Target: density of 3.0 g/cm³ ± 0.1 g/cm³ among 13 crystals that contain sodium. Candidates are calculated one by one with MACE-MPA-0 in MACE.

The table lists the mean atomic mass, known beforehand, for each candidate.

```
candidate   structure  mean atomic mass (u)
NaLuO2       I4_1/amd                 57.49
NaYSe2           R-3m                 67.46
NaLiNb2Se6        R32                 68.96
Na2ZrMoO6          R3                 32.91
NaCrO2           C2/m                 26.75
NaF         rock salt                 20.99
NaEuGa6        P4/mmm                 74.16
KNaSb2O6           R3                 40.16
K3NaBr2O         I4mm                 45.16
Na2MgGeO4        Pmm2                 25.86
NaLaNi2O4        Amm2                 42.91
Na2ZnS2          Ibam                 35.10
Na2TiPbO4       I-4m2                 45.63
```

Among crystals that contain sodium, a higher mean atomic mass has mostly gone with a higher density in earlier results. The search uses this to pick candidates.

Starting with NaCrO2: 4.1 g/cm³. To bring the value down, NaF is chosen for its lower mean atomic mass (20.99 u). Result: 2.6 g/cm³. A linear estimate puts the target at a mean atomic mass of about 22.53 u. Na2MgGeO4 comes nearest with 25.86 u and yields 4.0 g/cm³. After three runs, no crystal was found. The search rule and the results point to a mean atomic mass from 20.99 u to 25.86 u. No remaining candidate lies in that window. Closest so far: NaF, with 2.6 g/cm³.